The aim is to find the pressure at which GaInCu2S4 (I-42m) has a minimum direct gap of 1.242 eV, within 0.010 eV. The minimum direct gap is calculated with TASK in GPAW. Structural relaxation was done separately, with HSE06, before these calculations. The available settings are limited to 0, 1.5, 3, 4.5 and 6 GPa.

A first calculation at 0 GPa gives 1.080 eV. The first run sat at the limit of the available settings and fell short of the target. The next run, with 3 GPa, gives 1.268 eV.

With the target bracketed by the runs at 0 GPa and 3 GPa, the next setting is 1.5 GPa, which gives 1.195 eV. The results for 1.5 GPa and 3 GPa, two neighbouring settings, lie on either side of 1.242 eV and both miss the tolerance. The best available setting is 3 GPa, giving 1.268 eV. By linear interpolation, the target corresponds to approximately 2.5 GPa.